## Finding the biaxial strain in the (001) plane that gives ZrTiO4 (Pmn2_1) a wanted minimum direct gap

We want to find the biaxial strain in the (001) plane at which the minimum direct gap of ZrTiO4 (Pmn2_1) reaches 3.30 eV, within 0.01 eV. To answer this, we run calculations with PBEsol in VASP 6.6.1. The calculations are possible at -2, -1, 0, +1 and +2 % and at no other setting.

We start at 0 % and obtain 3.37 eV.

The value lies above the target. Since a single run does not tell us the direction, we try -2 % next and obtain 3.83 eV.

We are moving away from the target, so the next run uses +1 %, on the other side, and gives 3.34 eV.

Since the last step brings us closer without reaching the target, we go on to +2 %, which gives 3.31 eV.

Since the value is within the tolerance, the search ends.